Candidates are taken from 11 crystals of space group R3 that contain oxygen and calculated one by one with UPET 0.3.1 at the PET-OMat-S level, until one has a longitudinal speed of sound within 0.100 km/s of 6.486 km/s.

The volume per atom of each candidate is known from earlier calculations:

```
candidate  volume per atom (Å³)
Hf2FeAgO6                12.380
HfNi2SnO6                11.518
Ag6MoSiO8                15.896
LaScBi2O6                15.923
FeNi2TeO6                11.017
AlFe2BiO6                11.440
TiCo2SnO6                11.180
Fe2SnPbO6                12.563
ZrMn2SnO6                12.429
FeRuSb2O6                13.294
LaSc2FeO6                12.704
```

The choice of the next candidate follows a trend seen in earlier results for crystals of space group R3 that contain oxygen: a larger volume per atom mostly comes with a lower longitudinal speed of sound.

1. First calculated: LaScBi2O6, with a longitudinal speed of sound of 3.860 km/s.
2. This is too low, so a crystal with a smaller volume per atom is next: Fe2SnPbO6, with 12.563 Å³. It gives 5.303 km/s.
3. Since the value is below the target, FeNi2TeO6 is chosen for its smaller volume per atom (11.017 Å³). Result: 6.435 km/s.

The crystal sought has been found, after three runs.